### Locating, among crystals that contain tantalum, a crystal of given formation energy

The question here is which of 12 crystals that contain tantalum has a formation energy of -1.352 eV/atom, to within 0.100 eV/atom. I calculated the formation energy of the candidates one after another with r2SCAN, using the unnamed code. The following table gives the previously calculated mean nearest-neighbour distance for each candidate.

| candidate | mean nearest-neighbour distance (Å) |
|---|---|
| Sr2TaBiO6 (Pmm2) | 2.09 |
| TaNb3 (P4/mmm) | 2.86 |
| Ca2LaTaO6 (C2/m) | 2.10 |
| TiTaNb2C4 (I-4m2) | 2.20 |
| MgTa3 (Pm-3n) | 2.71 |
| HfTaCu2 (P-6m2) | 2.79 |
| KLiTa2O6 (R32) | 2.08 |
| Sr4TaAlO8 (C2/m) | 2.11 |
| LiTa2AgSe6 (R3) | 2.48 |
| TaPd3Rh5 (Imm2) | 2.70 |
| TaV2B6 (R-3m) | 1.94 |
| Ta3Nb2VN6 (P3) | 2.07 |

I chose candidates using a trend seen in earlier results for crystals that contain tantalum: those with a larger mean nearest-neighbour distance mostly also have a higher formation energy. I began with LiTa2AgSe6 and found a formation energy of -0.709 eV/atom. With the result too high, I selected TiTaNb2C4, which has a smaller mean nearest-neighbour distance of 2.20 Å. It yielded -0.830 eV/atom. Since the result is above the target, the next candidate was Ta3Nb2VN6, with a smaller mean nearest-neighbour distance of 2.07 Å. This gave -1.300 eV/atom. This agrees with -1.352 eV/atom within the tolerance, so no further candidates needed to be examined.